### The maximum atomic spin moment across films with (110) faces that contain gold and a match to the target

The question was which of these 10 films with (110) faces that contain gold reaches a maximum atomic spin moment of 2.009 μB, give or take 0.100 μB. I worked through them one by one with PBE in GPAW.

Earlier calculations give the density of states near the Fermi level for each candidate, as follows:

```
candidate      crystal structure    film  DOS within 0.2 eV of the Fermi level (states/eV per atom)
NiAu(110)                 P4/mmm  10.4 Å                                                        1.4
CoAu(110)                 P4/mmm   7.8 Å                                                        1.5
NiAu2Pd(110)              P4/mmm   6.2 Å                                                        1.3
ZrMnInAu(110)               P4mm   9.8 Å                                                        0.7
CoCuAuPt(110)               Pmm2   4.4 Å                                                        0.9
MnCo2Au(110)                Pmm2   4.3 Å                                                        0.9
MnAlAu2(110)             Heusler   6.8 Å                                                        0.5
Ni2AuIr(110)                Pmmm   8.7 Å                                                        1.5
VAu4(110)                   I4/m  13.8 Å                                                        0.9
CrAu4(110)                  I4/m   9.2 Å                                                        0.5
```

I chose with one rule in mind: for films with (110) faces that contain gold, earlier results show the density of states near the Fermi level and the maximum atomic spin moment mostly move in opposite directions, so a higher density of states near the Fermi level points to a smaller maximum atomic spin moment.

For CrAu4(110), my first calculation, I got 3.398 μB. That was too high. I tried CoCuAuPt(110) next, with a density of states near the Fermi level of 0.9 states/eV per atom, which is higher, and found 1.999 μB. That makes this the crystal I was after, matching 2.009 μB closely enough.